## Selection from crystals that contain iron by minimum optical phonon frequency

Target: a minimum optical phonon frequency of 82 cm⁻¹ within 3 cm⁻¹, among 11 crystals that contain iron. Each candidate was calculated individually with SevenNet-l3i5 using SevenNet. For each candidate, the bulk modulus is available from earlier calculations and is given in the following table.

| candidate | bulk modulus (GPa) |
|---|---|
| Fe4Co3 (R3) | 259.6 |
| Fe2WB3 (C2/m) | 286.1 |
| HfFe2W (P4/mmm) | 191.2 |
| GaInFeO4 (R3m) | 132.7 |
| FeNiMo4B4 (C2/m) | 302.3 |
| FeCoNi2 (Pmmm) | 193.8 |
| FeCu2MoSb2 (P4mm) | 119.5 |
| Fe2SbP (P-6m2) | 147.8 |
| Ba2Fe4Se3S3 (Amm2) | 44.8 |
| Mn3Fe3Ge2 (R-3m) | 192.4 |
| FeCo6RuSi8 (R3) | 200.3 |

Earlier results for crystals that contain iron show that those with a higher bulk modulus mostly have a higher minimum optical phonon frequency. This trend guided the choice of candidates.

The calculation for HfFe2W, taken first, yields 64 cm⁻¹. Since the value falls short of the target, FeCoNi2 was taken next because of its higher bulk modulus of 193.8 GPa. The result is 104 cm⁻¹. The value lies above the target. Mn3Fe3Ge2, whose bulk modulus is lower at 192.4 GPa, was calculated next and gives 84 cm⁻¹. This crystal meets the criterion, and the search stops here.